Among 15 crystals of space group P4/mmm, one with a maximum zone-centre phonon frequency without LO shift of 1732.8 cm⁻¹ within 20.0 cm⁻¹ is sought. SevenNet-l3i5 calculations in SevenNet treat one candidate at a time. Candidates listed with their known mean atomic mass:

```
candidate   mean atomic mass (u)
LiCuI2                      81.1
GePbSeS                     97.7
Sr2AsF                      67.3
Ba2ZrTiO6                   51.0
Hf2CuPt                    153.9
Ca3BN3                      24.7
NaLaHf2O6                   61.5
Sr2SnPbO6                   59.7
MnCu3N                      51.9
La2ScRuO6                   52.0
ZrGeO4                      38.0
Sr3Hf2NbO9                  57.1
CuAgCl2                     60.6
RbLaZr2S6                   59.9
LaSc2BiO6                   53.4
```

Within crystals of space group P4/mmm, earlier data link a higher mean atomic mass with a lower maximum zone-centre phonon frequency without LO shift in most cases. This guides the choice, and the rule is not applied beyond crystals of space group P4/mmm.

First candidate: Sr3Hf2NbO9, giving 700.7 cm⁻¹.

The result falls short of the target. Next is Ca3BN3, whose mean atomic mass is lower at 24.7 u, and it gives 1725.2 cm⁻¹.

The value lies within the tolerance, so this crystal is the answer to the search.